Target mean nearest-neighbour distance for ZnCd3Te3S (Amm2) and the share of Te replaced by Se that yields it

Search for ZnCd3Te3S (Amm2): at what share of Te replaced by Se is the mean nearest-neighbour distance equal to 2.5228 Å, within 0.0050 Å? Each run is a Stillinger-Weber calculation in LAMMPS. Runs are available only at 0, 33.3, 66.7 and 100 %.

First run: 0 %, giving 2.6282 Å. The first run sat at an extreme setting and came out too high. That leaves settings on one side only. 33.3 % is next. It gives 2.5883 Å. A straight line through the last two runs reaches the target at about 88 %. The nearest setting available is 100 %. It gives 2.5193 Å. This is within the tolerance. The search ends.